Goal: a volume per atom of 13.831 Å³ (within 0.010 Å³) for Cu4AgPt (Pm), to be reached by adjusting the biaxial strain in the (001) plane. All runs used MACE-MPA-0 in MACE 0.3.16. Only the settings -0.5, 0, +0.5 and +1 % were available for runs.

Run 1 was made at 0 % and gave 13.659 Å³.

So far the result was too low. It is known that stretching a crystal usually gives it more volume. On that basis +1 % was chosen next. It gave 13.832 Å³.

This result was close enough to the target of 13.831 Å³, within the tolerance, and the search was finished.

Interpolated between runs: exactly 13.831 Å³ at about +0.994 %.